### The maximum zone-centre vibration frequency of GaInAs2 (P-4m2) and the share of As replaced by P that delivers it

Our target is a maximum zone-centre vibration frequency of 323.7 cm⁻¹ for GaInAs2 (P-4m2), within 5.0 cm⁻¹, and the setting to vary is the share of As replaced by P. Each run is a PBEsol calculation in VASP. The choice is limited, as the calculations can be carried out only at 0, 25, 50, 75 and 100 %.

The opening run is made at 75 % and returns 348.1 cm⁻¹. The result lies above the target. To learn which way to move, we need a second point, so the next run is at 25 %. It comes out at 323.1 cm⁻¹. Close enough to the target of 323.7 cm⁻¹, that result ends the search. To hit 323.7 cm⁻¹ exactly, interpolation between the runs suggests a setting of about 26.2 %.